At which pressure does the mean nearest-neighbour distance of Ir (fcc) reach 2.691 Å, give or take 0.001 Å? Calculations with PBEsol in the unnamed plane-wave code can answer that. Runs are possible at 0, 2.5, 5 and 7.5 GPa, and at no other settings.

We start at 0 GPa and get 2.708 Å. Physics gives a clear hint here, since pressure usually brings the atoms closer together. As the value so far is too high, the next step is 2.5 GPa, which yields 2.703 Å. A straight line through the last two runs reaches the target at about 8.5 GPa. The nearest available setting is 7.5 GPa, which gives 2.692 Å. That is close enough, and the search ends.